## Finding the biaxial strain in the (001) plane that gives Ag3Pt (Cu3Au type) a chosen volume per atom

This section describes a search for the biaxial strain in the (001) plane that brings the volume per atom of Ag3Pt (Cu3Au type) to 16.774 Å³, within a tolerance of 0.008 Å³. All runs used r2SCAN in VASP. The setting can take only the values 0, +0.75, +1.5 and +2.25 %, and no other values were available for the calculations.

The search begins at +0.75 %, with a result of 16.718 Å³. Our value is too low. We know that stretching a crystal usually gives it more volume, so the next setting to try is +1.5 %, and it yields 16.776 Å³. This value is close enough to the target of 16.774 Å³, and no further runs are needed. If one interpolates between the runs, 16.774 Å³ is reached exactly at roughly +1.474 %.